Using the unnamed code with HSE06, we calculate the maximum zone-centre phonon frequency without LO shift of 10 crystals of space group P-62m, one at a time, looking for a value of 350.76 cm⁻¹ within 4.00 cm⁻¹.

Earlier calculations have already provided the volume per atom for all the candidates, which are listed here.

<table>
<tr><th>candidate</th><th>volume per atom (Å³)</th></tr>
<tr><td>Zr3Al3Cu2Pd</td><td>16.936</td></tr>
<tr><td>Zr3Al3Cu2Rh</td><td>16.835</td></tr>
<tr><td>Mo6As5P</td><td>15.473</td></tr>
<tr><td>Zr3Al3NiCu2</td><td>16.316</td></tr>
<tr><td>Al2Pd</td><td>15.061</td></tr>
<tr><td>Al2Ir</td><td>14.373</td></tr>
<tr><td>Zr3Al3Cu2Pt</td><td>16.953</td></tr>
<tr><td>TaMoSi</td><td>15.110</td></tr>
<tr><td>HfMoSi</td><td>16.376</td></tr>
<tr><td>Ta6As5P</td><td>16.924</td></tr>
</table>

For crystals of space group P-62m, previous calculations suggest that as the volume per atom rises, the maximum zone-centre phonon frequency without LO shift tends to fall. We choose the next candidate on that basis.

The first candidate is Zr3Al3Cu2Rh, whose maximum zone-centre phonon frequency without LO shift comes out at 356.65 cm⁻¹.

Since the value is too high, we try Zr3Al3Cu2Pt, whose volume per atom is larger at 16.953 Å³. The result is 352.35 cm⁻¹.

The search ends with Zr3Al3Cu2Pt, whose value of 352.35 cm⁻¹ is within the tolerance.